I tried to determine the strain along [001] under uniaxial stress at which CdS (zinc blende) reaches a volume per atom of 24.14 Å³, allowing a deviation of 0.01 Å³. All runs were done with PBEsol+D3(BJ) in SIESTA 5.4.2. My calculations are limited to the settings -3, -1.5, 0, +1.5 and +3 %.

My first run, at 0 %, gave 24.24 Å³. The value so far was too high. Since stretching a crystal usually gives it more volume, I moved to -1.5 %, which gave 24.19 Å³. I drew a straight line through my last two results, which crosses the target near -3.0 %. The nearest setting available was -3 %, giving 24.14 Å³. The result is within the tolerance, which ended the search after three runs.